Which of 13 crystals of three elements has an effective electron mass of 0.39 mₑ, within 0.03 mₑ? We calculate the effective electron mass for one candidate at a time with PBEsol in GPAW 26.7.0.

The band gap of every candidate is known from earlier calculations. The table lists them.

| candidate | structure | band gap (eV) |
|---|---|---|
| BaZrO3 | I4/mcm | 3.171 |
| HfSiO4 | Fmmm | 4.298 |
| Mg2SnS3 | P-3m1 | 0.937 |
| Cs3AgGe4 | Pmmn | 0.898 |
| Cd4HgS5 | P6_3mc | 0.593 |
| ScAlO3 | Imma | 3.494 |
| NbBiO4 | Cmmm | 1.290 |
| Ba3CdF8 | Pm | 4.685 |
| RbBrO3 | R3m | 3.573 |
| CaMg2Bi2 | P-3m1 | 0.584 |
| ScInN2 | R-3m | 1.829 |
| Rb5Br2Cl3 | Immm | 4.414 |
| Tl3SbS3 | R3m | 1.081 |

Among crystals of three elements, those with a larger band gap mostly have a larger effective electron mass, according to earlier results. The search follows this. Starting with CaMg2Bi2, we obtain 0.04 mₑ. The value is too low. Next comes ScInN2, whose band gap is larger, at 1.829 eV. It gives 0.70 mₑ. A straight line through the last two results puts the target at a band gap of about 1.244 eV. The closest remaining candidate is NbBiO4, at 1.290 eV. It gives 0.51 mₑ. With a straight line through the last two results, we expect the target near a band gap of 0.950 eV. We take Mg2SnS3 (0.937 eV) and get 0.38 mₑ. This is the crystal we looked for.